Which of 11 crystals that contain niobium has a maximum zone-centre phonon frequency without LO shift of 276.6 cm⁻¹, within 20.0 cm⁻¹? We calculate the maximum zone-centre phonon frequency without LO shift for one candidate at a time, with PBEsol in the unnamed code. Here is the volume per atom of each candidate, as known from earlier calculations.

| candidate | volume per atom (Å³) |
|---|---|
| Y3NbO7 (Pnma) | 13.0 |
| Ti5Nb (P-62m) | 16.9 |
| TiNbGe (P3m1) | 17.0 |
| Ta5NbC3 (P31m) | 13.6 |
| KNbO3 (C2/m) | 15.6 |
| MgNbMo2 (P2/m) | 16.4 |
| NbW5 (Cmmm) | 15.9 |
| NbW2CN2 (Amm2) | 10.4 |
| BaSrTiNbO6 (F-43m) | 12.7 |
| NbC (rock salt) | 11.0 |
| Nb2PbC (P6_3/mmc) | 16.1 |

Among crystals that contain niobium, a larger volume per atom mostly goes with a lower maximum zone-centre phonon frequency without LO shift, as earlier results show. This guides our next pick. We start with Y3NbO7. The result is 886.2 cm⁻¹. Above the target. Next comes TiNbGe, with a larger volume per atom of 17.0 Å³. It gives 272.6 cm⁻¹. This is the crystal we are looking for, so the search ends.